Using PBE+D3(BJ) in the unnamed plane-wave code, we searched for the strain along [0001] under uniaxial stress giving a volume per atom of 28.138 Å³ for Ga3InTe2Se2 (P3m1), to within 0.040 Å³. Only the settings -2, -1, 0, +1 and +2 % were accessible to the calculations.

At 0 %, the first result was 28.262 Å³. The value was too high. Since stretching a crystal usually gives it more volume, the next run used -2 %, which gave 27.865 Å³. From a straight line through the last two points, the target lay at about -0.6 %. The run at -1 %, the nearest setting, gave 28.053 Å³. No setting met the tolerance. The target of 28.138 Å³ lay between the results for -1 % and 0 %, which are neighbouring settings, but neither was close enough. The closest was -1 %, at 28.053 Å³, and a straight line between the two results reached the target at about -0.6 %.